In this example we search among 11 films that contain scandium. The goal is a band gap of 0.372 eV, within 0.040 eV. We run PBE calculations in the unnamed code, one candidate after another.

Here is a table of the mean nearest-neighbour distance for all candidates. The values come from earlier calculations.

| candidate | crystal structure | film | mean nearest-neighbour distance (Å) |
|---|---|---|---|
| Sc2AlN3(110) | I4/mmm | 6.6 Å | 2.07 |
| YSc2N3(001) | Cmcm | 7.0 Å | 2.22 |
| Sc3InN4(110) | P4/mmm | 6.8 Å | 2.21 |
| NaY2ScS4(010) | C2/m | 7.7 Å | 2.63 |
| ScNbInC(10-10) | P6_3mc | 14.1 Å | 2.40 |
| RbScO2(11-20) | P6_3/mmc | 6.6 Å | 2.20 |
| ScInN2(001) | – | 9 Å, In at the surface | 2.25 |
| Sc2Nb2AgAu(010) | Cm | 6.1 Å | 2.74 |
| Sc4InN5(110) | I4/mmm | 6.8 Å | 2.21 |
| ScAlGaN3(010) | C2/c | 4.6 Å | 2.06 |
| ScAlIn2N4(010) | Cm | 8.6 Å | 1.98 |

Earlier work on films that contain scandium gives us a hint. If the mean nearest-neighbour distance is larger, the band gap is mostly smaller. We follow this hint when choosing.

1. The search starts at ScAlIn2N4(010). There the band gap is 1.060 eV.
2. This result is too high. So we pick a crystal with a larger mean nearest-neighbour distance. We choose YSc2N3(001), whose mean nearest-neighbour distance is 2.22 Å. It gives 0.491 eV.
3. A straight line through the last two results puts the target at a mean nearest-neighbour distance of about 2.27 Å. Of the remaining candidates, ScInN2(001) comes nearest (2.25 Å), and it gives 0.379 eV.

That is a match. The crystal meets the target of 0.372 eV, and the search ends after three runs.